We search 11 crystals that contain sodium for a bulk modulus of 69.1 GPa, with a tolerance of 4.0 GPa, calculating one candidate at a time with MACE-MPA-0 in MACE 0.3.16.

Earlier calculations have already provided the mean nearest-neighbour distance for all the candidates, which are listed here.

```
candidate       structure  mean nearest-neighbour distance (Å)
Na2NbSbO6             R-3                                2.075
CsNaCd8As6           Pmmm                                2.895
Na2GaInS4             I-4                                2.452
Na2LiSbO4           P-6m2                                2.086
KNaSb2O6               R3                                2.109
NaLiIn2O2          P4/mmm                                2.232
NaLi3Nb2Sb2O12         R3                                2.014
Na6CuAgO4             R-3                                2.120
NaPt2S3              R-3m                                2.478
NaGa2Cd           Heusler                                3.041
Na3LiNb2Sb2O12         R3                                2.057
```

To guide the choice, we rely on earlier results for crystals that contain sodium: where the mean nearest-neighbour distance is larger, the bulk modulus is mostly lower.

Our first candidate, NaPt2S3, gives 40.6 GPa.

Too low. A smaller mean nearest-neighbour distance should help, so NaLiIn2O2 is next, with a mean nearest-neighbour distance of 2.232 Å. It gives 68.9 GPa.

That matches the target of 69.1 GPa within the tolerance, and the search is complete after two runs.